### The shear modulus of crystals with the rock-salt structure: finding a match to a target

Among 13 crystals with the rock-salt structure, one with a shear modulus of 54.3 GPa, within 2.0 GPa, is sought. Candidates are calculated one at a time with PBEsol in VASP.

For each candidate, the volume per atom is known from earlier calculations:

| candidate | volume per atom (Å³) |
|---|---|
| GeS | 19.00 |
| EuSe | 26.48 |
| KI | 43.15 |
| SrSe | 29.85 |
| TbBi | 31.01 |
| CuSe | 16.11 |
| SrTe | 36.18 |
| CdSe | 22.37 |
| SmO | 15.10 |
| SiSn | 21.73 |
| TaN | 10.50 |
| CdS | 19.74 |
| GdS | 21.06 |

Among crystals with the rock-salt structure, a larger volume per atom mostly goes with lower values of shear modulus, according to earlier results. The search uses this.

Calculated first, SmO gives 75.4 GPa.

This is more than the target, which points toward a larger volume per atom. GdS, with 21.06 Å³, gives 53.9 GPa.

Being close enough to 54.3 GPa, this crystal ends the search.